**Finding the biaxial strain in the (001) plane that gives ZrHf4N5 (I4/m) a chosen density**

Here the biaxial strain in the (001) plane serves as the setting to be tuned. The goal is a density of 12.88 g/cm³ for ZrHf4N5 (I4/m), within 0.03 g/cm³, as calculated with PBEsol in VASP 6.6.1. Each calculation must use one of the settings -1.6, -0.8, 0, +0.8 and +1.6 %. Settings outside this list are not available.

The first run, at 0 %, gives 12.73 g/cm³. It is known that stretching a crystal usually lowers its density. With the current value too low, this fixes the side on which the next setting lies. The run at −0.8 % gave 12.90 g/cm³. This result lies within the tolerance, so the search ends here. Between the runs, the value 12.88 g/cm³ is crossed at about −0.706 %, according to interpolation.